Which of 8 crystals of space group P-3m1 has an effective electron mass of 0.22 mₑ, within 0.02 mₑ? To find out, the effective electron mass is calculated with SCAN in VASP for one candidate at a time. The crystal structures used here had been relaxed beforehand with r2SCAN.

As a starting point, earlier calculations supply the band gap of each candidate, summarised below.

| candidate | band gap (eV) |
|---|---|
| SnSiO4 | 2.351 |
| TiSiO4 | 3.692 |
| Ca4Nb2O9 | 3.496 |
| SiGeO4 | 4.673 |
| Cd2PbS3 | 0.876 |
| Sr4Nb2O9 | 3.460 |
| Mg2PbS3 | 1.509 |
| K3NaSe2O8 | 4.509 |

The search is guided by a trend seen in earlier results for crystals of space group P-3m1, namely that those with a larger band gap mostly also have a larger effective electron mass. The search opens with SiGeO4, which gives 0.50 mₑ. This is too high, so the next candidate should have a smaller band gap. We take Ca4Nb2O9, with a band gap of 3.496 eV, and obtain 0.86 mₑ. For Ca4Nb2O9 the value has moved the wrong way, although the band gap suggested otherwise. This is a reminder that the band gap is only a rough guide, and the search continues. To bring the value down, the next candidate is Cd2PbS3, with a smaller band gap, namely 0.876 eV. Its result is 0.23 mₑ. Since the result falls within the tolerance, the search ends with this crystal.